The question addressed here is at which share of Ge replaced by Al the volume per atom of TiSiGe (Fdd2) reaches 15.039 Å³, within 0.020 Å³, and calculations with GPAW 26.7.0 at the r2SCAN level are used to answer it. It should be kept in mind that the available settings are limited to 0, 25, 50, 75 and 100 %.

The opening run is made at 100 % and returns 15.220 Å³. A value that is too high at the very end of the range leaves only the settings on one side to be tried, and the search accordingly moved to 75 %, where the result was 15.143 Å³. A linear estimate based on the two latest runs gives roughly 41 %, and the calculation at the closest available setting, 50 %, returns 15.048 Å³. The result is therefore close enough to the target, and the search concluded after three runs.